# Choosing the biaxial strain in the (0001) plane that gives Ta6NbC7 (R-3m) a wanted density

At which biaxial strain in the (0001) plane does the density of Ta6NbC7 (R-3m) come to 13.460 g/cm³, within 0.030 g/cm³? This is answered with calculations in VASP, using PBEsol. Calculations are available only at -1, 0, +1 and +2 %.

At 0 %, the first run gives 13.649 g/cm³. The last value was too high. It is known that stretching a crystal usually lowers its density. We therefore try +2 %. With this setting the result is 13.312 g/cm³. A straight line through the two latest runs suggests about +1.1 %. The run is made at +1 %, the closest available setting. It gives 13.478 g/cm³. That meets the target of 13.460 g/cm³. No further runs are needed.